Locating a crystal with a set bulk modulus among crystals of space group I4/mmm

Sought: one of 13 crystals of space group I4/mmm with a bulk modulus of 143 GPa, within 9 GPa. Candidates are calculated one at a time with PET-OMat-S in UPET 0.3.1.

Earlier calculations provide the mean nearest-neighbour distance listed below for each candidate.

| candidate | mean nearest-neighbour distance (Å) |
|---|---|
| Ni2Pd | 2.510 |
| Y2AlN3 | 2.127 |
| Ti2NbN3 | 2.112 |
| Hf4NbN5 | 2.235 |
| Mn2Fe2Co10NiPd | 2.495 |
| LaCeB8C4 | 1.768 |
| Nb5W3C8 | 2.216 |
| BaZn2B2 | 2.431 |
| ThAl8Ni4 | 2.607 |
| Ba2ZrTe4 | 3.016 |
| Ir2RuSi6 | 2.464 |
| CoPt2Si6 | 2.417 |
| BaHfSb2 | 3.159 |

The choice is guided by earlier results for crystals of space group I4/mmm: a larger mean nearest-neighbour distance usually comes with a lower bulk modulus.

Starting with BaZn2B2 gives a bulk modulus of 57 GPa. The value lies below the target, so Ti2NbN3 is chosen for its smaller mean nearest-neighbour distance, 2.112 Å. It yields 273 GPa. The last two results, joined by a straight line, suggest a mean nearest-neighbour distance of about 2.304 Å. The nearest candidate still available is Hf4NbN5 at 2.235 Å. It gives 261 GPa. Too high. Next is a crystal with a larger mean nearest-neighbour distance: CoPt2Si6, at 2.417 Å. It gives 149 GPa. That is close enough to the target, and this crystal is the one looked for.